The question for this entry: which of 10 crystals that contain nitrogen has an elastic constant C44 of 144.5 GPa, within 5.0 GPa? We calculate the elastic constant C44 with PET-MAD-S 1.6 in UPET 0.3.1, one candidate at a time. Before starting, it helps to have the formation energy of each candidate at hand. These values come from earlier calculations:

```
candidate  structure  formation energy (eV/atom)
Si2CN           R-3m                        0.30
Ge2SnN4        I-42d                        0.00
Ga2InN3         P3m1                       -0.41
AlGa5P2N4       P3m1                       -0.50
La3ScN         Pm-3m                       -0.57
Sc5InN6       P4/mmm                       -1.84
NbN          WC type                       -1.37
Hf3C2N        I4/mmm                       -1.45
BN          wurtzite                       -1.34
YAl2InN4         I-4                       -1.20
```

Among crystals that contain nitrogen, a higher formation energy mostly goes with a lower elastic constant C44, according to earlier results. This tells us where to look first.

1. We start with AlGa5P2N4, which gives 67.3 GPa.
2. Below target, so we go to YAl2InN4, whose formation energy is lower at -1.20 eV/atom. Result: 109.5 GPa.
3. From the two latest results, a straight line gives a formation energy of roughly -1.78 eV/atom. Among those left, Sc5InN6 is nearest with -1.84 eV/atom, and its result is 154.9 GPa.
4. The linear estimate says a formation energy of about -1.69 eV/atom. We pick Hf3C2N, whose formation energy of -1.45 eV/atom is the closest available, and obtain 147.1 GPa.

That meets the target of 144.5 GPa within the tolerance, and the search stops here.